Which of 15 crystals that contain arsenic has a Young's modulus of 298.03 GPa, within 9.00 GPa? The Young's modulus is computed one candidate at a time with r2SCAN+rVV10 in VASP 6.6.1.

Previous calculations provide the volume per atom for each candidate, listed below.

```
candidate,structure,volume per atom (Å³)
InAs,zinc blende,28.18
BAs,zinc blende,13.65
RuAs2,Pnnm,16.75
TiAs,rock salt,17.23
Al3As2P,I-4m2,21.92
GaIn3As4,Pmm2,26.69
NiAs2O6,P-31m,9.63
In4AsN3,P-43m,18.23
InAs,Pa-3,25.77
Al3AsP2,P3m1,21.14
MoAsBr,R3m,20.68
PbAs2O6,P-31m,12.60
Ga3AsP2,P3m1,20.88
In4AsP3,P-43m,26.13
BAs,P-6m2,18.57
```

Earlier results for crystals that contain arsenic show that a larger volume per atom mostly goes with a lower Young's modulus, which guides the choice here.

Starting with BAs (zinc blende): 312.52 GPa. Too high. A larger volume per atom should help, so RuAs2 (16.75 Å³) comes next and yields 293.43 GPa. It matches 298.03 GPa, which ends the search after two runs.